Calculations with LDA in SIESTA are used to find the biaxial strain in the (0001) plane at which the strain normal to the plane of GaIn3Se3S (P3m1) comes to 2.3 %, to within 0.3 %. Calculations are available only at -3, -1.5, +1.5 and +3 %.

The first run, at +1.5 %, gives −1.4 %.

The value obtained so far is too low. Since a crystal that is stretched in a plane usually gets thinner across it, the next setting is −1.5 %, which gives 1.2 %.

The last two results, joined by a straight line, point to about −2.8 %. The nearest available setting is used, at −3 %, and gives 2.4 %.

With this result inside the tolerance, the search is complete after three runs.